Finding the biaxial strain in the (11-20) plane at which Co2RuSi6 (P-3m1) reaches a target mean nearest-neighbour distance

We sought the biaxial strain in the (11-20) plane at which the mean nearest-neighbour distance of Co2RuSi6 (P-3m1) reaches 2.276 Å, within 0.001 Å, using PBEsol calculations in the unnamed plane-wave code. Runs can be carried out only at -1, 0, +1 and +2 %, with no intermediate settings.

We began at 0 %, which yields 2.287 Å.

With the current value too high, the choice of the next setting follows from the fact that stretching a crystal usually moves its atoms apart. Accordingly, -1 % is calculated next and yields 2.276 Å. Since this is within the tolerance, the search is complete after two runs.